The band gap of 14 crystals of space group P4/nmm is calculated one candidate after another with r2SCAN+D3(BJ) in VASP, until one is within 0.20 eV of 2.94 eV.

For each candidate, the formation energy is already known from earlier calculations and is shown in the table.

| candidate | formation energy (eV/atom) |
|---|---|
| SrSnBr4 | -1.681 |
| PCl5 | -0.730 |
| SrBiS2F | -2.066 |
| LiHO | -1.707 |
| LaIO | -3.265 |
| PI5 | -0.183 |
| CuSnO2 | -0.976 |
| SrPbF4 | -3.335 |
| CuSe | -0.108 |
| MgSnO2 | -2.016 |
| Ca2FeClO3 | -2.638 |
| Cd2FeClO3 | -1.270 |
| BiBrO | -1.388 |
| ZnSn2O3 | -1.351 |

The choice was guided by earlier results for crystals of space group P4/nmm, in which a higher formation energy mostly comes with a smaller band gap.

1. CuSe is calculated first. Its band gap is 0.00 eV.
2. The value is under the target. Next is SrSnBr4, whose formation energy is lower, at -1.681 eV/atom. The result is 2.91 eV.

The search ends here, as this crystal fits the target. In total, two runs were made.